**Which of the crystals that contain arsenic has the required maximum zone-centre phonon frequency without LO shift**

Using MACE-MPA-0 in MACE, we calculate the maximum zone-centre phonon frequency without LO shift of 16 crystals that contain arsenic one by one until we find a value within 20.00 cm⁻¹ of 229.73 cm⁻¹. The volumes per atom of the candidates, known from earlier calculations, are as follows:

| candidate | volume per atom (Å³) |
|---|---|
| AlGa3Sb3As (Cm) | 28.2 |
| Cd2AsBr (P3m1) | 28.1 |
| CsAsO2 (P6_3/mmc) | 17.3 |
| Ga5InAs3P3 (Pm) | 23.2 |
| KMg4As2P (P4/mmm) | 24.6 |
| TaAsO (P2_1/c) | 15.8 |
| AuSn2AsO6 (Pmm2) | 13.7 |
| CrRuAs2 (Pmc2_1) | 15.2 |
| Al4B4As3N5 (P3m1) | 12.0 |
| Li5ZrAs2N (P4/mmm) | 15.2 |
| PbSb2As2O9 (I4/mmm) | 15.1 |
| Nb2AsP (Cc) | 16.5 |
| Ga3In3As4N2 (Pm) | 21.4 |
| CoAuAs2S2 (P2_1) | 17.0 |
| AlGa2As3 (I-4m2) | 23.6 |
| Ga2InSbAs2 (I-4m2) | 27.8 |

Among crystals that contain arsenic, a larger volume per atom has mostly gone with a lower maximum zone-centre phonon frequency without LO shift in earlier results, and this guides which candidate to try next.

The calculation for CsAsO2, our first candidate, returns 344.62 cm⁻¹.

That is above the target, so the next candidate should have a larger volume per atom: Ga5InAs3P3, whose volume per atom is 23.2 Å³. It gives 348.00 cm⁻¹.

Ga5InAs3P3 did not follow the rule of thumb and moved the result away from the target. We continue, keeping in mind that volume per atom is not the whole story. Since the value is too high, the next choice is KMg4As2P, whose volume per atom of 24.6 Å³ is larger. It yields 286.47 cm⁻¹.

A straight line through the last two results suggests a volume per atom near 25.9 Å³. Ga2InSbAs2, at 27.8 Å³, is the nearest remaining candidate and yields 224.29 cm⁻¹.

That result is within the tolerance, so this crystal is the one sought.